We want to find the biaxial strain in its plane at which ZrS2 (single layer) has an ionisation energy of 6.551 eV, to within 0.010 eV. The calculations are done with LDA in CP2K. Each run must use one of the settings -1.5, -0.75, 0, +0.75 and +1.5 %. Other settings are not available.

We begin with +0.75 %, which yields 6.606 eV. Too high. To learn the direction, we make a second run at +1.5 %, which yields 6.660 eV. The last two runs, joined by a straight line, point to roughly -0.01 %. At 0 %, the nearest setting available, the result is 6.549 eV. With this, the target of 6.551 eV is met within the tolerance, and the search stops.